Among 13 crystals of three elements, one with a mean nearest-neighbour distance of 3.155 Å, within 0.040 Å, is sought. The mean nearest-neighbour distance is obtained with PET-OMat-S in UPET, one candidate per run.

The following table gives the known mean atomic mass of each candidate.

| candidate | structure | mean atomic mass (u) |
|---|---|---|
| BiSbO4 | P-4m2 | 66 |
| Ga3InP4 | P-43m | 56 |
| Ni2AsP | C2/m | 56 |
| BaMnPb2 | I4/mmm | 152 |
| Ba2MgTe3 | P-6 | 114 |
| CuPd5Sn2 | Pmm2 | 104 |
| Zr2TiN3 | Immm | 45 |
| Ti4HCl | P2/m | 38 |
| NbCo2Pt | P4/mmm | 101 |
| Ga4BAs5 | R3m | 66 |
| Cu2AgBi | F-43m | 111 |
| K3Au3Bi2 | P-6m2 | 141 |
| VWO4 | Pnc2 | 50 |

Earlier results for crystals of three elements show that those with a higher mean atomic mass mostly have a larger mean nearest-neighbour distance. This guides the choice of the next candidate. The search starts with Cu2AgBi, which gives 2.868 Å. The value falls short of the target, so the search moves to a higher mean atomic mass. K3Au3Bi2, at 141 u, gives 3.078 Å. On a linear estimate, the target corresponds to a mean atomic mass of about 152 u. Among the candidates not yet tried, BaMnPb2 is closest with 152 u. Its result is 3.146 Å. This is within the tolerance. The search ends after three runs with this crystal.